The aim of this search is to find the biaxial strain in the (0001) plane at which the mean nearest-neighbour distance of CuSbPCl (P3m1) reaches 2.5268 Å, within 0.0010 Å. The question is answered with PBE+D3(BJ) calculations in VASP. Runs can be carried out only at -2.25, -1.5, -0.75 and 0 %, so the answer has to be found among these settings.

Starting at −0.75 %, the calculation returns 2.5373 Å. Stretching a crystal usually moves its atoms apart, as is known from physics. With the current value too high, this fixes the side on which the next setting lies, and −1.5 % was therefore run. Its result was 2.5299 Å. This moved towards the target without reaching it. Continuing in the same direction, a run at −2.25 % gives 2.5227 Å. No available setting meets the target. The neighbouring settings −2.25 % and −1.5 % give results on either side of 2.5268 Å, but both lie outside the tolerance. Of the two, −1.5 % comes closer, with 2.5299 Å, and a linear interpolation between them places the target at about −1.82 %.

The runs discussed so far are summarised in the table below, which keeps the order in which they were performed.

```json
[
  {"strain (%)": -0.75, "mean nearest-neighbour distance (Å)": 2.5373},
  {"strain (%)": -1.5, "mean nearest-neighbour distance (Å)": 2.5299},
  {"strain (%)": -2.25, "mean nearest-neighbour distance (Å)": 2.5227}
]
```